At which biaxial strain in the (001) plane does the volume per atom of MgZn2Te3 (Imm2) come to 30.985 Å³, within 0.030 Å³? This is determined from r2SCAN calculations carried out in the unnamed code. Only the settings 0, +1, +2 and +3 % are accessible to the calculations.

Starting at 0 %, the calculation returns 30.267 Å³. The current value is too low. It is known that stretching a crystal usually gives it more volume. The search therefore moves to +2 %, which yields 30.751 Å³. The straight line through the two most recent results meets the target at roughly +3.0 %. At +3 %, the nearest setting that can be used, the calculation gives 30.966 Å³. Since this is within the tolerance, the search terminates here, having required three runs.